Target: a minimum direct gap of 1.46 eV, within 0.10 eV, among 10 crystals that contain tantalum. Each candidate is calculated with GLLB-SC in GPAW 26.7.0, one after the other. These calculations start from structures relaxed with another method, PBEsol.

Already known for every candidate is the mean atomic mass, listed here:

\begin{tabular}{lr}
\hline
candidate & mean atomic mass (u) \\
\hline
TaNO (C2/m) & 70.32 \\
Sr2TaGaO6 (Fm-3m) & 52.19 \\
Ta2O5 (I4/mmm) & 63.13 \\
TaCu3S4 (P-43m) & 62.48 \\
RbLiTa2O6 (R32) & 55.03 \\
TaCu3Te4 (P-43m) & 110.25 \\
TaInO4 (I4\_1/amd) & 59.96 \\
Ba2TaBiO6 (Fm-3m) & 76.06 \\
TaPb2AsO6 (Amm2) & 76.63 \\
TaGaPb2N4 (P4mm) & 90.14 \\
\hline
\end{tabular}

The choice of candidate follows a trend from earlier results for crystals that contain tantalum: where the mean atomic mass is higher, the minimum direct gap is mostly smaller. The first candidate is TaPb2AsO6, with a minimum direct gap of 2.50 eV. With the value too high, TaGaPb2N4 follows, with a higher mean atomic mass of 90.14 u. It yields 1.48 eV. The value meets the target 1.46 eV within the tolerance, so this crystal is the result of the search.